The aim is to find, among 14 films that contain phosphorus, one whose ionisation energy equals 4.796 eV within 0.100 eV. Candidates are calculated one at a time with PBEsol, using GPAW 26.7.0. Earlier calculations give the mean nearest-neighbour distance for every candidate, as listed in the following table.

| candidate | crystal structure | film | mean nearest-neighbour distance (Å) |
|---|---|---|---|
| MgGeP2(110) | I-42d | 8.2 Å | 2.344 |
| InP(110) | zinc blende | 8.3 Å | 2.520 |
| In2AsP(11-20) | R3m | 6.3 Å | 2.554 |
| In3As2P(11-20) | P3m1 | 8.5 Å | 2.570 |
| Al3AsP2(100) | Imm2 | 3.9 Å | 2.319 |
| Ba2PCl(11-20) | R-3m | 6.9 Å | 3.082 |
| AlBP2(11-20) | P3m1 | 10.5 Å | 2.050 |
| Al5As3P2(100) | Imm2 | 7.9 Å | 2.375 |
| In3SbP2(100) | I-4m2 | 4.3 Å | 2.533 |
| SrZrPI(11-20) | R3m | 8.1 Å | 2.711 |
| Al2InP3(11-20) | P3m1 | 7.9 Å | 2.370 |
| K4HgP2(11-20) | R-3m | 5.6 Å | 2.827 |
| BPS4(100) | I-4 | 13.2 Å | 1.940 |
| Cd2PCl(11-20) | – | 9 Å, P at the surface | 2.484 |

Among films that contain phosphorus, a larger mean nearest-neighbour distance mostly goes with a lower ionisation energy, according to earlier results. The search uses this trend.

We start with K4HgP2(11-20), which gives 2.142 eV. This is below the target, so a crystal with a smaller mean nearest-neighbour distance is next: Al3AsP2(100), with 2.319 Å. It gives 5.913 eV. From the last two results, a linear estimate suggests a mean nearest-neighbour distance of about 2.469 Å. Among the remaining crystals, Cd2PCl(11-20) (2.484 Å) is closest, and its value is 5.359 eV. The linear estimate from the last two results places the target near a mean nearest-neighbour distance of 2.652 Å. The closest remaining candidate is SrZrPI(11-20), at 2.711 Å, which yields 2.440 eV. Drawing a straight line through the last two points gives a mean nearest-neighbour distance of about 2.528 Å for the target. In3SbP2(100), with 2.533 Å, is the nearest of those left and gives 4.766 eV. This crystal is therefore the one sought, found after five runs.